At which share of In replaced by Al does Sc3InN4 (R-3m) have a lattice parameter a of 3.099 Å, within 0.005 Å? Calculations with PBEsol in VASP 6.6.1 provide the answer. We cannot choose the setting freely, because runs are possible only at 0, 33.3, 66.7 and 100 %.

The first run, at 0 %, gives 3.207 Å.

Since the first run, made at the end of the range, gave a value that was too high, every setting that could lower it lies on the same side. We take 66.7 % next and find 3.141 Å.

That step was not large enough, although the direction was correct. At 100 %, further along, the result is 3.100 Å.

With 3.100 Å at 100 %, the target of 3.099 Å is met, and the search ends after three runs.